Which of the crystals of space group R3m has the minimum direct gap we need

Here is how I searched 11 crystals of space group R3m for a minimum direct gap of 2.38 eV, to within 0.10 eV. Each candidate was calculated separately with mBJ in VASP 6.6.1. I should mention that the geometries were relaxed beforehand with PBEsol. These are the candidates, each with its known mean atomic mass:

```
candidate    mean atomic mass (u)
Zn2TeSe                     84.33
ZnAlInO4                    38.74
MgTiO3                      24.03
Sc2Ni2SnTe                  75.60
BaTiO3                      46.64
Ge4SnTe2Se3                 90.13
CaTiO3                      27.19
MgCdSeS                     61.94
LuScO3                      53.58
MgGeN2                      31.24
SrTiO3                      36.70
```

The choice was guided by earlier results on crystals of space group R3m: those with a higher mean atomic mass mostly have a smaller minimum direct gap.

I began with Ge4SnTe2Se3 and found a minimum direct gap of 0.43 eV. As the last result was too low, the search moved to a lower mean atomic mass and took MgCdSeS (61.94 u), giving 2.35 eV. That makes this the crystal I was after, matching 2.38 eV closely enough.